At which share of Ta replaced by Nb does the mean nearest-neighbour distance of TaGaO4 (P2/c) come to 1.9198 Å, within a tolerance of 0.0007 Å? Calculations with PBEsol, carried out in VASP, are used to answer this. Runs were possible at 0, 25, 50, 75 and 100 % only, and the discussion below is confined to these settings.

The search begins at 0 %, where the result is 1.9328 Å. An extreme setting was chosen for the first run, and the result exceeds the target. Consequently the search is confined to one side of the range. The next run, at 25 %, returns 1.9290 Å. Drawing a straight line through the two most recent results, the target would be met at approximately 86 %. The calculation is therefore made at 75 %, the nearest available setting, and gives 1.9225 Å. The straight line defined by the last two results crosses the target at roughly 96 %. The run at 100 %, the nearest setting, gives 1.9198 Å. This lies within the tolerance, and the search therefore ends after four runs.